Which of 8 crystals that contain tellurium has an effective electron mass of 0.094 mₑ, within 0.010 mₑ? Candidates were calculated one after another with LDA in Quantum ESPRESSO 7.5. The minimum direct gap of each candidate, known from earlier calculations, is listed in the following table.

```
candidate      structure  minimum direct gap (eV)
K2Te        antifluorite                    2.251
MgTe            wurtzite                    2.431
Zr2TeSO2            P2_1                    1.948
Cd6Te3SeS2            Cm                    0.345
Zn5TeSe4             R3m                    0.391
WMoTe4             P-6m2                    0.981
NaSbTe2             R-3m                    0.985
CdPbTe2              R3m                    1.280
```

For crystals that contain tellurium, earlier results indicate that the effective electron mass is mostly larger where the minimum direct gap is larger. This served as a guide in the search.

We began with WMoTe4, whose effective electron mass comes out as 0.410 mₑ.

Being too high, the value calls for a smaller minimum direct gap. For Cd6Te3SeS2, with 0.345 eV, the result is 0.056 mₑ.

From the last two results, a straight line meets the target at a minimum direct gap of roughly 0.413 eV. Among those left, Zn5TeSe4 is nearest with 0.391 eV, and its result is 0.079 mₑ.

With the results in hand and the search rule applied, the wanted crystal is expected to have a minimum direct gap between 0.391 eV and 0.981 eV. Among the candidates not yet tried, none lies in that range, and the search therefore ends here. The closest value was found for Zn5TeSe4, namely 0.079 mₑ.